### A computational search of crystals of space group R-3c for a specified density

Using LDA in VASP 6.6.1, we calculate the density of 8 crystals of space group R-3c in sequence until one reaches 6.0 g/cm³ within 0.1 g/cm³. Known values of mean atomic mass for the candidates are as follows.

<table>
<tr><th>candidate</th><th>mean atomic mass (u)</th></tr>
<tr><td>Sr3W2O9</td><td>55.32</td></tr>
<tr><td>LiNbO3</td><td>29.57</td></tr>
<tr><td>LaLuO3</td><td>72.38</td></tr>
<tr><td>LaScO3</td><td>46.37</td></tr>
<tr><td>SrSnO3</td><td>50.87</td></tr>
<tr><td>YAlO3</td><td>32.78</td></tr>
<tr><td>Cu5Mo</td><td>68.95</td></tr>
<tr><td>YCoO3</td><td>39.17</td></tr>
</table>

Earlier results for crystals of space group R-3c show that a higher mean atomic mass mostly goes with a higher density, which guides the choice of candidates.

The first candidate is YAlO3, with a density of 5.6 g/cm³.

Since the value lies below the target, we choose LaScO3, a crystal with a higher mean atomic mass (46.37 u). It returns 6.0 g/cm³.

After two runs, this crystal is identified as the one sought.